Using PBEsol in GPAW 26.7.0, we look for the thickness of a film with (001) faces that brings the surface energy of Ti2N (I4_1/amd) to 2.137 J/m², within 0.003 J/m². What we have to work with is a fixed set of settings, namely 4.4, 6.6, 8.8 and 11 Å.

The first run is at 6.6 Å, and it comes out at 2.130 J/m². Too low, but one run alone doesn't show the direction, so we try 8.8 Å next and get 2.138 J/m². That result is within the tolerance, and the search ends.